Which of 11 films that contain tellurium has a maximum atomic spin moment of 0.50 μB, to within 0.09 μB? To answer this, the maximum atomic spin moment is calculated with PBE in the unnamed plane-wave code for one candidate at a time.

For each candidate, the density of states near the Fermi level has been determined in earlier calculations. These values are collected below.

```json
[
  {"candidate": "Fe2TeO6(001)", "crystal structure": "P4_2/mnm", "film": "4.5 Å", "DOS within 0.2 eV of the Fermi level (states/eV per atom)": 0.324},
  {"candidate": "Ti3TeS2(10-10)", "crystal structure": "–", "film": "8 Å, Te at the surface", "DOS within 0.2 eV of the Fermi level (states/eV per atom)": 0.993},
  {"candidate": "Cr3Te4(001)", "crystal structure": "C2/m", "film": "12.3 Å", "DOS within 0.2 eV of the Fermi level (states/eV per atom)": 0.452},
  {"candidate": "CrNiTe2(11-20)", "crystal structure": "P-3m1", "film": "8.0 Å", "DOS within 0.2 eV of the Fermi level (states/eV per atom)": 0.752},
  {"candidate": "VTeO(100)", "crystal structure": "Cmmm", "film": "9.6 Å", "DOS within 0.2 eV of the Fermi level (states/eV per atom)": 0.631},
  {"candidate": "MnSn2Te6(001)", "crystal structure": "–", "film": "8 Å, Sn at the surface", "DOS within 0.2 eV of the Fermi level (states/eV per atom)": 0.515},
  {"candidate": "CrNiTeSe(11-20)", "crystal structure": "–", "film": "8 Å, Se at the surface", "DOS within 0.2 eV of the Fermi level (states/eV per atom)": 0.722},
  {"candidate": "MnPtTe2(10-10)", "crystal structure": "P-3m1", "film": "7.4 Å", "DOS within 0.2 eV of the Fermi level (states/eV per atom)": 0.371},
  {"candidate": "MnCr2Te6(001)", "crystal structure": "–", "film": "8 Å, Cr at the surface", "DOS within 0.2 eV of the Fermi level (states/eV per atom)": 0.531},
  {"candidate": "MnTe2(001)", "crystal structure": "Fd-3m", "film": "8.2 Å", "DOS within 0.2 eV of the Fermi level (states/eV per atom)": 0.420},
  {"candidate": "Mn3CdTe4(10-10)", "crystal structure": "P-3m1", "film": "3.7 Å", "DOS within 0.2 eV of the Fermi level (states/eV per atom)": 0.472}
]
```

In earlier results for films that contain tellurium, the density of states near the Fermi level and the maximum atomic spin moment mostly move in opposite directions, those with a higher density of states near the Fermi level having a smaller maximum atomic spin moment. This serves as a guide to the choice.

1. The search begins with Fe2TeO6(001), whose maximum atomic spin moment is calculated to be 2.96 μB.
2. To lower the result, the search moves to a higher density of states near the Fermi level, selecting CrNiTe2(11-20) (0.752 states/eV per atom). The value obtained is 3.03 μB.
3. Contrary to the rule of thumb, the calculation for CrNiTe2(11-20) moves the result away from the target, so factors other than the density of states near the Fermi level must play a part. The search continues. Being too high, this value points to a crystal with a higher density of states near the Fermi level. Ti3TeS2(10-10), with 0.993 states/eV per atom, is calculated next and gives 0.51 μB.

Accordingly, this is the crystal that was looked for, and no further candidates need be examined.